# Search over thickness of a film with (110) faces for a target surface energy of BaB6 (Pm-3m)

Calculations with PBEsol in CP2K were used to find the thickness of a film with (110) faces giving BaB6 (Pm-3m) a surface energy of 2.826 J/m², within 0.002 J/m². Runs were possible only at the following settings: 6, 9, 12 and 15 Å.

A first run at 12 Å gave 2.832 J/m².

Too high so far. One run alone could not show the direction, and a second was made at 9 Å, with 2.826 J/m². At 9 Å, with 2.826 J/m², the target was met after two runs.